This section determines the biaxial strain in the (001) plane for which the density of Fe2Ni5Pt (Cmmm) is 10.661 g/cm³ within 0.004 g/cm³. All runs use CHGNet 0.3.0 in the chgnet package. Runs are available at 0, +0.5, +1 and +1.5 % and at no intermediate or further settings.

A first run at 0 % results in 10.743 g/cm³. So far the result is too high. From physics, stretching a crystal usually lowers its density. Accordingly, +0.5 % was run next, and it gave 10.712 g/cm³. Drawing a straight line through the last two points puts the target near +1.32 %. The run at +1.5 %, the nearest available setting, gives 10.662 g/cm³. Since this is close enough to 10.661 g/cm³, the search is complete.